The question was at which pressure the volume per atom of WSi2 (I4/mmm) reached 13.192 Å³, within 0.020 Å³. It was answered with PBEsol calculations in the unnamed plane-wave code. Runs were available for 0, 2, 4 and 6 GPa, and only for these.

Starting at 0 GPa, the calculation returned 13.360 Å³.

The result up to this point was too high, and pressure lowers the volume per atom. The search accordingly moved to 4 GPa, where the value was 13.139 Å³.

The target was enclosed by the runs at 0 GPa and 4 GPa. The next run, at 2 GPa, lay between them and gave 13.247 Å³.

Neither 2 GPa nor 4 GPa gave a result within the tolerance, although the target of 13.192 Å³ lay between their results and no available setting lay between them. The closest result was 13.139 Å³, for 4 GPa. A straight line between the two results reached the target at about 3.0 GPa.

The following table records every run in the order it was made.

```
pressure (GPa),volume per atom (Å³)
0,13.360
4,13.139
2,13.247
```